Searching crystals that contain tellurium for a target mean nearest-neighbour distance

Here I try to find, out of 10 crystals that contain tellurium, one whose mean nearest-neighbour distance is 2.4158 Å within 0.0200 Å. Each candidate is calculated separately with PBEsol in GPAW 26.7.0. I already have the mean atomic mass for every candidate, as listed here.

| candidate | mean atomic mass (u) |
|---|---|
| Cu3TeSe (Pmm2) | 79.44 |
| Zn6TeSe4S (P3m1) | 72.32 |
| Zr6VTe2 (P-62m) | 94.83 |
| KAlTe2 (I4/mcm) | 80.32 |
| BaTe (rock salt) | 132.47 |
| Cu6TeSeS4 (P3m1) | 59.67 |
| Mg6TeSeS4 (P3) | 40.05 |
| AlInCu2Te4 (I-4) | 97.41 |
| Zn3CdHgTe5 (Cc) | 114.71 |
| CdHgSnTe4 (I-4) | 134.59 |

Earlier results for crystals that contain tellurium show that those with a higher mean atomic mass mostly have a larger mean nearest-neighbour distance. I used this to choose among the candidates. For Cu6TeSeS4, the first candidate, I get 2.2495 Å. Since the value is below the target, I choose Zn6TeSe4S, whose mean atomic mass is higher at 72.32 u. Its result is 2.4269 Å. This crystal meets the target of 2.4158 Å, which ends the search.